# Dependence of the band gap of Ge3N4 (P6_3/m) on strain along [1-100] under uniaxial stress

This section determines, by HSE06@PBE calculations in GPAW, the strain along [1-100] under uniaxial stress for which the band gap of Ge3N4 (P6_3/m) is 3.58 eV, within 0.01 eV. Structural relaxation preceded these calculations and was performed with PBEsol. No settings other than 0, +0.5, +1 and +1.5 % are accessible to calculation.

The initial run is made at +1.5 % and gives 3.54 eV. The value from the first run was too low, and that run already used an extreme setting. So the search can only go one way. +0.5 % comes next and gives 3.61 eV. The straight line through the two most recent points crosses the target at about +0.93 %. A run at +1 %, the nearest available setting, gives 3.58 eV. This result lies within the tolerance, and the search ended.